# A target maximum zone-centre phonon frequency without LO shift among crystals that contain arsenic

Calculations with PET-MAD-S 1.6 in UPET are made, candidate by candidate, to find which of 14 crystals that contain arsenic reaches a maximum zone-centre phonon frequency without LO shift of 560.5 cm⁻¹ within 10.0 cm⁻¹. Listed below is the volume per atom of every candidate, as known from earlier calculations.

| candidate | structure | volume per atom (Å³) |
|---|---|---|
| La4SbAs3 | Pm-3m | 30.69 |
| MgIn2As | Cm | 24.92 |
| KSr2AsBr2 | P-6m2 | 34.02 |
| Al4SbAs2P | P3m1 | 23.86 |
| In2BSb2As | Imm2 | 26.20 |
| Zr2SbAs3S12 | Pm | 28.74 |
| LaAlAsP | Pmm2 | 28.74 |
| Al3Ga2AsP4 | Cm | 20.85 |
| In5AsN4 | Imm2 | 17.52 |
| Mg6As3P | R-3m | 22.89 |
| ScAl2BAs4 | P3m1 | 21.86 |
| K4ZnAs2 | R-3m | 36.22 |
| Al4SbAs3 | Amm2 | 24.52 |
| Al3In2SbAs4 | R3m | 26.32 |

For crystals that contain arsenic, earlier results indicate that the maximum zone-centre phonon frequency without LO shift is mostly lower where the volume per atom is larger. Candidates are chosen accordingly. The search starts with Zr2SbAs3S12, which gives 460.6 cm⁻¹. A smaller volume per atom is sought because the last value is too low. The candidate MgIn2As (24.92 Å³) is taken and gives 261.8 cm⁻¹. Contrary to the rule of thumb, the value for MgIn2As lies further from the target. The volume per atom is therefore not the only factor, and the search goes on. As the last value lies below the target, In5AsN4, with a smaller volume per atom of 17.52 Å³, follows. It yields 553.8 cm⁻¹. The crystal sought is thereby found, and no further candidates are examined.